Task: find which of 14 point defects in crystals that contain tellurium has a change in volume per atom of −0.5 %, within 0.1 %. The change in volume per atom is calculated for one candidate at a time with LDA in VASP. For each candidate, the distance to the site's neighbours from earlier calculations is as follows.

| candidate | crystal structure | defect | mean distance to neighbours (Å) |
|---|---|---|---|
| Mo2TeSe2S | P3m1 | 25% As | 2.5397 |
| Cd3TeS2 | P3m1 | As-doped, −3% biaxial strain in the (0001) plane, cell of 24 atoms | 2.5416 |
| HgZnTe2 | R3m | In-doped, cell of 28 atoms | 2.8339 |
| Y2Ni2SiTe | R3m | Hf-doped, cell of 24 atoms | 2.7968 |
| Zn5CdTe3S3 | P3m1 | P-doped, cell of 36 atoms | 2.2920 |
| Cd2TeSe | P-4m2 | 25% Sb | 2.7190 |
| Cd3HgTe2Se2 | Pmm2 | 12.5% As, −1% biaxial strain in the (001) plane | 2.5531 |
| Hg8Te2Se3S3 | P3m1 | Br-doped, cell of 48 atoms | 2.9361 |
| GaInTeSe | R3m | 25% I, −1.5% biaxial strain in the (0001) plane | 2.8141 |
| Cd6TeSe5 | R3 | In-doped, cell of 24 atoms | 2.7284 |
| ZnTe | zinc blende | Sb-doped, cell of 32 atoms | 2.5382 |
| Cs2TeCl6 | Fm-3m | Mo-doped, cell of 36 atoms | 2.3600 |
| Li5ScTeN2 | P4/mmm | Co-doped, cell of 36 atoms | 1.8612 |
| Al2CdTe4 | I-4 | Hg-doped, cell of 35 atoms | 2.7986 |

The choice of candidates follows a trend seen earlier for point defects in crystals that contain tellurium. Where the distance to the site's neighbours is larger, the change in volume per atom is mostly larger as well. Run 1: GaInTeSe with 25% I, 0.0 %. This is too high, so a crystal with a smaller distance to the site's neighbours is next: Cd2TeSe with 25% Sb, with 2.7190 Å. It gives −0.5 %. The search ends here with this crystal. Total: two runs.